Choosing the biaxial strain in the (0001) plane that gives Nb2W (P-3m1) a wanted density

We look for the biaxial strain in the (0001) plane at which Nb2W (P-3m1) has a density of 11.85 g/cm³. A deviation of up to 0.01 g/cm³ is accepted. The calculations use PBE in the unnamed code. The available settings are limited to -0.5, 0, +0.5 and +1 %.

A first calculation at 0 % yields 11.82 g/cm³. The current value is too low. From physics, stretching a crystal usually lowers its density. The search therefore moves to -0.5 %. This run gives 11.85 g/cm³. The result lies within the tolerance. The search took two runs in total.